Calculations with PW91 in FLEUR, one candidate at a time, are used to find which of 9 crystals that contain iridium has a Fermi velocity of 3.0 ×10⁵ m/s, allowing 0.2 ×10⁵ m/s. The crystal structures used here had previously been brought to equilibrium with PBEsol.

What is known beforehand is the mean atomic mass of each crystal, listed in the table below.

| candidate | mean atomic mass (u) |
|---|---|
| Co3Ir (Cu3Au type) | 92 |
| AlCo2Ir (Immm) | 84 |
| PtIr3 (Imm2) | 193 |
| IrRu (P4/mmm) | 147 |
| AlCo2Ir (P4/mmm) | 84 |
| AlIr (CsCl type) | 110 |
| Ir2P (antifluorite) | 138 |
| IrRu3 (Cu3Au type) | 124 |
| PdIr (R-3m) | 149 |

The choice is guided by a trend seen in earlier results for crystals that contain iridium: those with a higher mean atomic mass mostly have a higher Fermi velocity as well. The search starts with AlIr, which gives 4.6 ×10⁵ m/s. That is too high, so the next candidate should have a lower mean atomic mass: AlCo2Ir (Immm), with 84 u. It gives 2.4 ×10⁵ m/s. Drawing a straight line through the two latest results suggests a mean atomic mass of roughly 91 u. The nearest remaining candidate is Co3Ir, at 92 u, which yields 2.9 ×10⁵ m/s. With that, the target of 3.0 ×10⁵ m/s is met within the tolerance, and the search has found its crystal after three runs.